**Finding a crystal with a chosen surface energy among films with (11-20) faces**

Among 12 films with (11-20) faces, one with a surface energy of 2.011 J/m² is wanted. Results within 0.080 J/m² count as a match. The surface energy comes from PET-MAD-S 1.6 calculations in UPET 0.3.1, done for one candidate after another. The next table shows one value per candidate. It is the mean nearest-neighbour distance, taken from earlier calculations.

| candidate | crystal structure | film | mean nearest-neighbour distance (Å) |
|---|---|---|---|
| ScZnInO4(11-20) | R3m | 3.4 Å | 1.96 |
| AlBBiAs(11-20) | R3m | 7.9 Å | 2.22 |
| AlAg(11-20) | R-3m | 5.9 Å | 2.68 |
| WSi3C4(11-20) | P3m1 | 7.8 Å | 1.85 |
| Nb3VC2N2(11-20) | P-6m2 | 9.1 Å | 2.06 |
| WMoN2(11-20) | P-6m2 | 8.5 Å | 2.11 |
| TiTa3C3(11-20) | R3m | 6.1 Å | 2.06 |
| Al3GaO6(11-20) | R-3 | 9.8 Å | 1.80 |
| Ga3Sb2As(11-20) | P3m1 | 6.3 Å | 2.54 |
| GaAs(11-20) | wurtzite | 8.0 Å | 2.43 |
| SrAlGa(11-20) | P-6m2 | 8.7 Å | 2.80 |
| NbSi3C4(11-20) | R3m | 4.7 Å | 1.84 |

Among films with (11-20) faces, a larger mean nearest-neighbour distance mostly goes with a lower surface energy. This is known from earlier results. It helps us choose the next candidate.

First, WSi3C4(11-20) is calculated. The result is 2.615 J/m².

The last result is above the target. So I looked for a larger mean nearest-neighbour distance. Nb3VC2N2(11-20) has a mean nearest-neighbour distance of 2.06 Å and gives 1.958 J/m².

The result lies within the tolerance. This crystal is the answer, found after two runs.